Using PBEsol in the unnamed plane-wave code, we calculate the mean nearest-neighbour distance of 10 crystals that contain tungsten one by one until we find a mean nearest-neighbour distance of 2.5960 Å within 0.0200 Å. Below is the mean atomic mass of each candidate, known before the search starts.

```
candidate  structure  mean atomic mass (u)
W2MoSi6         Fmmm                  70.2
Nb3WO8          Cmmm                  49.2
CuW             Pmma                 123.7
TaWSi           P3m1                 131.0
Nb7W           Im-3m                 104.3
ZrTiWSi6          P2                  54.6
WMoN2             R3                  77.0
Zr2TaWN2        P4mm                  95.9
NbWSi4          Cmmm                  64.8
TaWMo2         F-43m                 139.2
```

Earlier results for crystals that contain tungsten show that those with a higher mean atomic mass mostly have a larger mean nearest-neighbour distance. We use this to decide which candidate to try next.

The first calculation, for ZrTiWSi6, gives 2.5500 Å. As the value falls short of the target, the next candidate is chosen with a higher mean atomic mass. This is W2MoSi6 (70.2 u), which yields 2.5893 Å. We have found the crystal we were looking for, after two runs.